Which of the crystals of two elements has the Young's modulus we need

Among 15 crystals of two elements, the aim was to find one whose Young's modulus is 183 GPa, give or take 20 GPa. Each candidate was calculated in turn with PBEsol, using VASP.

Here are the volumes per atom of the candidates, as known from previous calculations:

| candidate | structure | volume per atom (Å³) |
|---|---|---|
| RuMo | WC type | 14.31 |
| SiSe2 | P4_12_12 | 25.19 |
| K3Na | Fm-3m | 60.44 |
| Y2O3 | R-3c | 14.27 |
| Hg2Pd | P4/mmm | 21.77 |
| Au3Sn | I4/mmm | 18.47 |
| ScCu2 | I4/mmm | 14.58 |
| VRh | P4/mmm | 13.19 |
| CoIr | P4/mmm | 12.15 |
| PtIr3 | Cu3Au type | 14.31 |
| VP | NiAs type | 12.88 |
| Na3Au | Fm-3m | 23.59 |
| Si3Sn | Cmcm | 23.25 |
| CoGe | P2_13 | 11.92 |
| NbP | WC type | 15.57 |

For crystals of two elements, previous results suggest that where the volume per atom is larger, the Young's modulus is mostly lower. I let that guide the search.

First up was VRh, at 285 GPa.

Being above the target, this pointed towards a larger volume per atom, so I took Hg2Pd next, with a volume per atom of 21.77 Å³, and got 74 GPa.

A linear estimate based on the last two runs points to a volume per atom of about 17.34 Å³, so I took Au3Sn, whose volume per atom of 18.47 Å³ is the nearest remaining. It gave 26 GPa.

So Au3Sn broke the rule of thumb by moving away from the target, and the volume per atom isn't all that matters. The search carries on from here. With the result too low, I turned to Y2O3, which has a smaller volume per atom (14.27 Å³), and obtained 169 GPa.

So this is the crystal in question, and the search ended after four runs.